# Screening films that contain carbon for a chosen electron affinity

An electron affinity of 4.517 eV, within 0.060 eV, is sought among 8 films that contain carbon, calculating the candidates one by one with LDA in SIESTA. The calculations start from structures relaxed earlier with PBE.

The table below lists the band gap of every candidate, taken from earlier calculations.

| candidate | crystal structure | film | band gap (eV) |
|---|---|---|---|
| MgCO3(110) | Pnma | 9.4 Å | 3.57 |
| HfC(110) | zinc blende | 3.6 Å | 0.73 |
| Si2Ge5C3(11-20) | R3m | 6.9 Å | 0.17 |
| Al4C3(11-20) | R-3m | 8.4 Å | 0.93 |
| Si3Ge2C(100) | Imm2 | 3.6 Å | 0.82 |
| Si3GeC2(100) | C2 | 10.2 Å | 0.20 |
| Si3C(11-20) | R3m | 3.4 Å | 0.75 |
| KCaCO3F(11-20) | P-6m2 | 12.9 Å | 4.03 |

The choice is guided by earlier results for films that contain carbon, in which the electron affinity is mostly smaller where the band gap is larger.

1. For HfC(110), the first candidate, the electron affinity comes out as 3.017 eV.
2. The result is too low, which points to a smaller band gap. The next candidate is therefore Si2Ge5C3(11-20), with a band gap of 0.17 eV, and it gives 4.543 eV.

This is the crystal in question, and no further candidates need be examined.